At which pressure does Zn2InCuSe4 (I-42m) have a density of 5.71 g/cm³, within 0.01 g/cm³? We answer this question with PET-MAD-S 1.6+D3(BJ) calculations in UPET 0.3.1. The calculations are possible at 0, 0.5, 1, 1.5 and 2 GPa and at no other setting.

We begin with a run at 0.5 GPa, which gives 5.63 g/cm³. So far the result is too low. We know that pressure raises the density. This points to 1 GPa, which yields 5.67 g/cm³. A straight line through the last two runs reaches the target at about 1.50 GPa. The nearest available setting is 1.5 GPa, which gives 5.71 g/cm³. The result falls within the tolerance, so no further run is needed.